### Identifying, among crystals of two elements, a crystal with a specified formation energy

To find a crystal with a formation energy of −1.6704 eV/atom, within 0.1000 eV/atom, among 10 crystals of two elements, the candidates are calculated successively with PBEsol in CP2K 2026.2.

Earlier calculations provide the volume per atom for every candidate, as given in the following table.

| candidate | structure | volume per atom (Å³) |
|---|---|---|
| SiPb | wurtzite | 30.9 |
| HfO2 | P4_2/nmc | 10.7 |
| Ti3N2 | R-3m | 11.0 |
| AlSb | zinc blende | 30.2 |
| GeO2 | Pbcn | 9.5 |
| TiO2 | fluorite | 9.2 |
| AlSb | rock salt | 23.9 |
| WAs2 | P6_222 | 16.2 |
| Re2W5 | C2/m | 15.4 |
| Cu3Pt | Cu3Au type | 12.5 |

Previous results for crystals of two elements indicate that the formation energy is mostly higher where the volume per atom is larger. This relation informs the selection.

The search begins with TiO2, whose formation energy is calculated to be −2.9122 eV/atom.

To raise the result, the search moves to a larger volume per atom, selecting WAs2 (16.2 Å³). The value obtained is 0.3626 eV/atom.

The last two results, joined by a straight line, point to a volume per atom of about 11.9 Å³. This is best matched among the remaining candidates by Cu3Pt (12.5 Å³), for which the value is −0.1176 eV/atom.

The result lies above the target. A candidate with a smaller volume per atom is therefore selected, namely HfO2, at 10.7 Å³, and its calculation yields −3.7025 eV/atom.

A straight line through the last two results places the target at a volume per atom of about 11.7 Å³. Of the remaining candidates, Ti3N2 comes closest, with 11.0 Å³, and gives −1.6813 eV/atom.

The result matches the target of −1.6704 eV/atom, so this crystal is the one sought.